Crystals that contain magnesium: search for a crystal with the required longitudinal speed of sound

Calculations with PET-MAD-S 1.6 in UPET 0.3.1 were run one candidate at a time to find which of 14 crystals that contain magnesium gives a longitudinal speed of sound of 3.2 km/s within 0.1 km/s. Earlier calculations had given the following values of mean nearest-neighbour distance for the candidates.

| candidate | structure | mean nearest-neighbour distance (Å) |
|---|---|---|
| Mg3BN3 | P4/mmm | 1.75 |
| MgCu2PbTe4 | I-4 | 2.65 |
| Mg5TeSe2S2 | I4mm | 2.60 |
| Mg2Zn2TeSe3 | P3m1 | 2.54 |
| MgZn2Te2Se | P3m1 | 2.61 |
| LiMg2GaS4 | I-42m | 2.35 |
| MgTe | P6_422 | 2.84 |
| Cs2Mg2SbP | P4mm | 3.07 |
| Mg4AlIn3 | R-3m | 3.04 |
| Mg5Zn3Se4S4 | Cm | 2.44 |
| MgPbTeSe | R3m | 2.94 |
| MgGeCS | Pmm2 | 2.10 |
| LuYMgOs | F-43m | 3.03 |
| MgIn2SnAs4 | P1 | 2.61 |

Among crystals that contain magnesium, earlier data showed mean nearest-neighbour distance and longitudinal speed of sound mostly moving in opposite directions: a larger mean nearest-neighbour distance usually meant a lower longitudinal speed of sound. Candidates were picked accordingly.

Mg4AlIn3 was calculated first. Its longitudinal speed of sound came out at 4.2 km/s. With the result too high, the search moved to a larger mean nearest-neighbour distance: Cs2Mg2SbP (3.07 Å), which gave 3.3 km/s. This crystal satisfied the criterion, and the search was closed.